**PtTe2 (CdI2 type): strain along [0001] under uniaxial stress required for a target Fermi velocity**

Calculations with LDA in FLEUR serve to find the strain along [0001] under uniaxial stress at which the Fermi velocity of PtTe2 (CdI2 type) equals 5.548 ×10⁵ m/s within 0.010 ×10⁵ m/s. Before these calculations, the structures were relaxed with r2SCAN+D3(BJ). Runs could be performed at 0, +1, +2 and +3 % and at no other settings.

A first calculation at 0 % gives 5.631 ×10⁵ m/s. The value from the first run, made at an extreme setting, exceeds the target. With the search thus confined to one side, +2 % follows and gives 5.477 ×10⁵ m/s. By a linear estimate from the last two runs, the target lies at about +1.1 %. The nearest setting, +1 %, yields 5.553 ×10⁵ m/s. This is close enough to the target, and three runs suffice.